**Finding the share of Sn replaced by Si that gives SnO2 (Pbcn) a chosen lattice parameter a**

At which share of Sn replaced by Si does the lattice parameter a of SnO2 (Pbcn) reach 4.7710 Å, within 0.0300 Å? Calculations with SevenNet-0+D3(BJ) in SevenNet 0.13.0 answer this. Runs can be made at 0, 25, 75 and 100 % only.

The first run, at 100 %, gives 4.0899 Å. A result that is too low at an extreme setting leaves settings on one side only. The search therefore continued with 75 %. This run gave 4.2772 Å. A linear estimate from the last two runs puts the target near 9 %. The closest setting is 0 %, which gives 4.7749 Å. The value is within the tolerance of the target, so the search stopped.